Goal: find the strain along [1-100] under uniaxial stress at which the uniaxial stress of ZrTiVN3 (P3m1) reaches 5.58 GPa, within 0.60 GPa. We run r2SCAN calculations in VASP 6.6.1. The setup allows runs at -1.6, -0.8, +0.8 and +1.6 % and at no other settings.

We begin with +0.8 %, which yields 2.94 GPa.

We know that more stretching needs more tensile stress. With the value too low, the next setting is +1.6 %, and it returns 5.74 GPa.

This meets the target of 5.58 GPa, so no further runs are needed.